Reaching a target in-plane stress in AlGaSbAs (R3m) by varying the biaxial strain in the (10-10) plane

The task is to find the biaxial strain in the (10-10) plane that brings the in-plane stress of AlGaSbAs (R3m) to -1.7 GPa, within 0.2 GPa. Each run is a PET-MAD-S 1.6 calculation in UPET. Only the settings -2, -1, +1 and +2 % are open to us.

First run: at -1 %, the result is -1.2 GPa.
At this point the value is too high. A known fact helps here: more stretching needs more tensile stress. It points the search toward -2 %. The value for -2 % is -2.4 GPa.
The search ends without a match. Settings -2 % and -1 % sit next to each other. Their results enclose -1.7 GPa. Neither is close enough. The best run is -1 %, giving -1.2 GPa. A linear estimate places the target at about -1.4 %.